Screening crystals that contain tellurium by band gap

Among 8 crystals that contain tellurium, the one with a band gap of 3.3 eV, within 0.1 eV, is sought. The band gap is calculated for one candidate at a time, with HSE06 in the unnamed code. The crystal structures were relaxed beforehand with r2SCAN. This is a different method. For each candidate, the mean atomic mass is known in advance. The values are as follows.

<table>
<tr><th>candidate</th><th>structure</th><th>mean atomic mass (u)</th></tr>
<tr><td>MgTe</td><td>zinc blende</td><td>75.95</td></tr>
<tr><td>ReTeS</td><td>F-43m</td><td>115.29</td></tr>
<tr><td>GeSb2Te4</td><td>I-4m2</td><td>118.08</td></tr>
<tr><td>ZnTe</td><td>wurtzite</td><td>96.49</td></tr>
<tr><td>PdTe</td><td>NiAs type</td><td>117.01</td></tr>
<tr><td>GeBi2Te4</td><td>I-4m2</td><td>143.00</td></tr>
<tr><td>Sc2GeTe4</td><td>I-4m2</td><td>96.13</td></tr>
<tr><td>Zn3BeTe4</td><td>P-43m</td><td>89.44</td></tr>
</table>

Earlier results are available for crystals that contain tellurium. They show that those with a higher mean atomic mass mostly have a smaller band gap, and the candidates are chosen accordingly.

The search begins with ReTeS. It gives 0.6 eV.

Too low a value is found. Next comes Zn3BeTe4, whose mean atomic mass is lower, at 89.44 u. The result is 2.7 eV.

From a straight line through the last two results, about 82.05 u is expected for the mean atomic mass. MgTe is nearest among those left, with 75.95 u. It gives 3.3 eV.

The search ends with MgTe. Its result, 3.3 eV, meets the target of 3.3 eV. The total is three runs.